### Finding the biaxial strain in the (001) plane that gives GaAlN2 (Pmn2_1) a target band gap

To find the biaxial strain in the (001) plane that brings the band gap of GaAlN2 (Pmn2_1) to 3.91 eV (within 0.02 eV), I ran a series of HSE06@PBE calculations in GPAW 26.7.0. I took the crystal structures from an earlier relaxation with PBE and did not relax them again. Keep in mind that I can only compute at -0.8, 0, +0.8 and +1.6 %.

First I tried 0 %. That gives 4.03 eV. This is above the target, but one run isn't enough to know where to go, so the second run was at +0.8 %, giving 3.96 eV. A linear estimate from the last two runs gives roughly +1.37 %, so the next run was at +1.6 %, the closest I can do, with 3.85 eV. The target of 3.91 eV lies between the results for +0.8 % and +1.6 %, which are neighbouring settings, but neither result is within the tolerance. The closer one is +0.8 %, with 3.96 eV. A straight line between the two results reaches the target at about +1.16 %.

To sum up, here is each run in the sequence I carried them out:

| strain (%) | band gap (eV) |
|---|---|
| 0 | 4.03 |
| 0.8 | 3.96 |
| 1.6 | 3.85 |